Search over pressure for a target lattice parameter c of TaNb4Ru5 (P2/m)

The target was a lattice parameter c of 7.447 Å for TaNb4Ru5 (P2/m), with a tolerance of 0.004 Å, and the setting to find was the pressure. All runs used PET-OMat-S in UPET 0.3.1. Only the settings 0, 2.5, 5 and 7.5 GPa were available for runs, so I could not check anything in between.

Starting at 0 GPa, I got 7.521 Å. The result so far was too high, and pressure usually shortens the lattice parameters. That pointed to 5 GPa as the next setting, which gave 7.470 Å. Drawing a straight line through the last two results put the target at roughly 7.3 GPa, so I ran the closest available setting, 7.5 GPa. It gave 7.446 Å. That matched the target of 7.447 Å within the tolerance, so I stopped.